### How the in-plane stress of Fe2Co2NiPt (P4mm) responds to biaxial strain in the (001) plane

The target is an in-plane stress of 2.11 GPa for Fe2Co2NiPt (P4mm), with a tolerance of 0.40 GPa. The setting varied is the biaxial strain in the (001) plane. Each run uses EAM in LAMMPS. Runs were possible only at the settings -2.4, -1.2, +1.2 and +2.4 %.

A first calculation at −2.4 % returns −3.53 GPa.

The value obtained so far is too low. Since more stretching needs more tensile stress, the search moves to +1.2 %. This run gives 1.96 GPa. The tolerance is met, and the search stops after two runs.